# Crystals that contain zirconium: selection by formation energy

Goal: a formation energy of −0.53 eV/atom, within 0.10 eV/atom, among 11 crystals that contain zirconium. Method PBEsol, program unnamed, one crystal per run. Candidates with their mean nearest-neighbour distance, as calculated before:

| candidate | structure | mean nearest-neighbour distance (Å) |
|---|---|---|
| Zr2HfCN2 | I4/mmm | 2.28 |
| Zr2HfTiO8 | I-4 | 1.97 |
| Zr2TiN3 | I4/mmm | 2.17 |
| Zr6ZnSb2 | P-62m | 2.84 |
| ZrTi2NbGe4O16 | I222 | 1.91 |
| ZrNb3C4 | R-3m | 2.24 |
| Zr4SO7 | Pmm2 | 2.07 |
| ZrHf3S8 | P2/m | 2.50 |
| ZrSiO4 | I4_1/a | 1.74 |
| Ba3ZrNb2O9 | P-3m1 | 2.21 |
| Zr2CN | P-3m1 | 2.30 |

For crystals that contain zirconium, earlier results give a trend: where the mean nearest-neighbour distance is larger, the formation energy is mostly higher. The choice of candidates follows this.

First candidate: Zr2HfCN2. Formation energy: −1.65 eV/atom.

Below target, so larger mean nearest-neighbour distance next: ZrHf3S8, mean nearest-neighbour distance 2.50 Å, gives −1.49 eV/atom.

To bring the result up, Zr6ZnSb2 is calculated next, with a larger mean nearest-neighbour distance of 2.84 Å. It gives −0.58 eV/atom.

That meets the target of −0.53 eV/atom, so this crystal is the one looked for. Stopped after three runs.